Ru4GeSn3 (R3): longitudinal speed of sound as controlled by share of Ru replaced by Os

Target: a longitudinal speed of sound of 4.679 km/s ± 0.020 km/s for Ru4GeSn3 (R3). The setting varied is share of Ru replaced by Os, and each run is a MACE-MPA-0 calculation in MACE 0.3.16. The available settings are limited to 25, 50, 75 and 100 %.

At 75 %, the starting point, the result is 4.431 km/s.

Too low so far. To establish the direction, a second point is taken at 25 %, which yields 4.688 km/s. This meets the target within the tolerance, and the search finished after two runs.